Goal: a minimum direct gap of 1.1 eV, within 0.1 eV, among 9 crystals that contain magnesium. Method: WC in FLEUR, applied to one candidate after another. These calculations use structures that were relaxed with r2SCAN. For each candidate, the mean atomic mass is already known:

```
candidate,structure,mean atomic mass (u)
Mg3HgSe2S2,P3m1,62
MgCd2O3,P-3m1,50
Mg4HfSiO8,F-43m,31
MgO,rock salt,20
MgZnO2,Cm,30
MgTiN2,R-3m,25
Mg6ZnCdO8,P2/m,28
MgO,CsCl type,20
MgO,wurtzite,20
```

Earlier results for crystals that contain magnesium show a trend. Those with a higher mean atomic mass mostly have a smaller minimum direct gap. We use this to guide the choice. The search begins with MgTiN2, which gives 1.4 eV. The result is too high. Mg6ZnCdO8 has a higher mean atomic mass, namely 28 u. It comes out at 2.8 eV. The rule of thumb does not hold for Mg6ZnCdO8. Its result moved away from the target. Clearly, the mean atomic mass is not the only factor. We are above the target. We pick a crystal with a higher mean atomic mass. That is Mg4HfSiO8, with 31 u, and it gives 4.4 eV. This goes against the rule of thumb: Mg4HfSiO8 lies further from the target. The mean atomic mass alone does not decide the outcome. We go on. We are above the target. We pick a crystal with a higher mean atomic mass. That is Mg3HgSe2S2, with 62 u, and it gives 1.1 eV. This is the crystal we wanted. No further candidates are needed.